At which biaxial strain in the (0001) plane does the in-plane stress of Si6Ge7Sn (R3) reach -2.456 GPa, within 0.300 GPa? This is answered with PBEsol calculations in GPAW. Runs are available only at -1.6, -0.8, +0.8 and +1.6 %.

First run, at -0.8 %: -1.508 GPa.

More stretching needs more tensile stress. With the value too high, the next run uses -1.6 % and gives -3.091 GPa.

No setting meets the tolerance. The target -2.456 GPa lies between the results of the neighbouring settings -1.6 % and -0.8 %, but neither is close enough. The closest is -1.6 %, at -3.091 GPa. Linear interpolation between the two reaches the target at about -1.28 %.